# Which of the crystals of space group P6_3/mmc has the shear modulus we want

Which of 13 crystals of space group P6_3/mmc has a shear modulus of 94 GPa, to within 2 GPa? To find out, the shear modulus is calculated for one candidate at a time with LDA in CP2K 2026.2. Here are the candidates alongside their mean nearest-neighbour distance, as found in earlier calculations.

```json
[
  {"candidate": "ScN", "mean nearest-neighbour distance (Å)": 2.11},
  {"candidate": "InTlS2", "mean nearest-neighbour distance (Å)": 2.74},
  {"candidate": "MoTe2", "mean nearest-neighbour distance (Å)": 2.71},
  {"candidate": "GaS", "mean nearest-neighbour distance (Å)": 2.31},
  {"candidate": "Ni2Sn", "mean nearest-neighbour distance (Å)": 2.47},
  {"candidate": "KHgSb", "mean nearest-neighbour distance (Å)": 3.06},
  {"candidate": "BN", "mean nearest-neighbour distance (Å)": 1.44},
  {"candidate": "MoSe2", "mean nearest-neighbour distance (Å)": 2.51},
  {"candidate": "GaCuS2", "mean nearest-neighbour distance (Å)": 2.19},
  {"candidate": "YCuO2", "mean nearest-neighbour distance (Å)": 1.91},
  {"candidate": "InTe", "mean nearest-neighbour distance (Å)": 2.79},
  {"candidate": "InSe", "mean nearest-neighbour distance (Å)": 2.63},
  {"candidate": "CsHgSb", "mean nearest-neighbour distance (Å)": 3.17}
]
```

For crystals of space group P6_3/mmc, past results indicate that the mean nearest-neighbour distance and the shear modulus tend to move in opposite directions. A larger mean nearest-neighbour distance therefore points to a lower shear modulus, which informs the next choice.

We start with ScN, which gives 73 GPa.

That is too low, so the next candidate should have a smaller mean nearest-neighbour distance: YCuO2, with 1.91 Å. It gives 36 GPa.

Contrary to the rule of thumb, YCuO2 takes us further from the target, a reminder that the mean nearest-neighbour distance is not the whole story. We carry on. To bring the value up, the next choice has a smaller mean nearest-neighbour distance: BN, at 1.44 Å, giving 95 GPa.

This crystal is the one the search set out to find.